Which of the crystals of four elements has the wanted band gap

This section searches 13 crystals of four elements for one with a band gap of 6.219 eV. A deviation of 0.200 eV is allowed. Each candidate is calculated separately with r2SCAN0 in the unnamed code. The atomic positions and cells were relaxed with PBE beforehand. Each candidate has a known mean atomic mass. These values are given below.

| candidate | mean atomic mass (u) |
|---|---|
| Ba4MgZr5O15 (Cmmm) | 50.8 |
| Sr3HfTi2O9 (P4/mmm) | 45.4 |
| TiSiN2O (P2_1) | 24.0 |
| ZrTiPb2O6 (Amm2) | 64.9 |
| BaSrHf2O6 (Cmmm) | 67.8 |
| LaSc2GaO6 (R3) | 39.5 |
| SiGeN2O (P2_1) | 28.9 |
| Ga4SbAsP2 (R3m) | 67.2 |
| ScAl3In2N6 (Cm) | 36.6 |
| GaInAg2Se4 (I-4) | 89.5 |
| Ba4SrZr5O15 (Cmmm) | 53.3 |
| Ga2P3H3O9 (P6_3/m) | 22.3 |
| Zn3CdHgSe5 (Imm2) | 90.4 |

Earlier results for crystals of four elements show a trend. Those with a higher mean atomic mass mostly have a smaller band gap. We use this to guide the choice. I started with ScAl3In2N6. The calculation gives 3.724 eV. The value lies below the target. A crystal with a lower mean atomic mass is therefore next. This is Ga2P3H3O9, at 22.3 u. The result is 8.324 eV. I drew a straight line through the last two results. It meets the target at a mean atomic mass of roughly 28.8 u. SiGeN2O is nearest to this, with 28.9 u, and gives 6.271 eV. This crystal meets the target. No further candidates need to be checked.